I want to find which of 10 crystals of space group P2 has a density of states near the Fermi level of 0.58 states/eV per atom, within 0.01 states/eV per atom. I calculate the density of states near the Fermi level for one candidate at a time with PBE in CP2K.

I collected the volume per atom of the candidates from earlier calculations:

| candidate | volume per atom (Å³) |
|---|---|
| TaVMoSi6 | 13.7 |
| ZrVMoSi6 | 14.3 |
| ZrTaWSi6 | 14.9 |
| Ti2Al5Ag | 16.6 |
| Ti2Al5Pt | 15.9 |
| Ti2Al5Ni | 15.5 |
| GeSn | 24.5 |
| ZrTaMoSi6 | 14.9 |
| ZrTaVSi6 | 14.7 |
| ZrTiMoSi6 | 14.8 |

From what I have seen before for crystals of space group P2, the volume per atom and the density of states near the Fermi level tend to rise together. I pick candidates on that basis. First run: Ti2Al5Ag, with a density of states near the Fermi level of 0.66 states/eV per atom. Too high. I moved to ZrTaWSi6, whose volume per atom is smaller (14.9 Å³), and got 0.31 states/eV per atom. The last two results point, along a straight line, to a volume per atom near 16.2 Å³. I ran Ti2Al5Pt, whose volume per atom is 15.9 Å³, and got 0.58 states/eV per atom. That matches 0.58 states/eV per atom within tolerance, so I have my crystal.